At which biaxial strain in the (001) plane does the mean nearest-neighbour distance of Fe3Pd3Pt2 (P-4m2) come to 2.6231 Å, within 0.0020 Å? The question was answered with EAM calculations carried out in LAMMPS. Runs are available at 0, +1.5, +3 and +4.5 % and at no other settings, which means the setting in question can only be one of these.

The initial run is made at 0 % and gives 2.6323 Å. The first run sat at one end of the available settings, and its value came out too high. That left settings on one side only, so the search moved to +3 %, which gave 2.6090 Å.

A straight line through the last two runs reaches the target at about +1.2 %, so the nearest available setting, +1.5 %, is taken next and gives 2.6242 Å. That is close enough to 2.6231 Å to fall within the tolerance, and no further runs were needed.